### Search for a given Debye temperature among crystals that contain silicon

Which of 10 crystals that contain silicon has a Debye temperature of 354.2 K, within 8.0 K? Candidates are calculated one after another with MACE-MPA-0 in MACE.

Earlier calculations give the mean nearest-neighbour distance of each candidate, as listed below.

| candidate | structure | mean nearest-neighbour distance (Å) |
|---|---|---|
| V2CoNiSi8 | C2/m | 2.3257 |
| Si3GeSnC3 | Pmm2 | 1.9844 |
| Ga4SiGeS2 | I-4 | 2.4055 |
| Co2Ni2SiGe3 | Pm | 2.3348 |
| Si7GeSn2 | Cm | 2.4198 |
| ZrSi2O6 | C2/c | 1.6774 |
| Sr2HfSiO6 | Fm-3m | 2.0343 |
| PtIr3Si3Ge | Pm | 2.4379 |
| Zr7NiSi8 | Pm | 2.5518 |
| Ni5Si3 | Cmmm | 2.3567 |

In earlier results for crystals that contain silicon, crystals whose mean nearest-neighbour distance is larger mostly had a lower Debye temperature. The search follows this rule within the family. The search opens with Si3GeSnC3, whose Debye temperature comes out as 502.8 K. Since the result exceeds the target, Si7GeSn2 follows, its mean nearest-neighbour distance being larger at 2.4198 Å. The result is 355.3 K. This crystal matches the target of 354.2 K and is the one that was looked for. The search ends after two runs.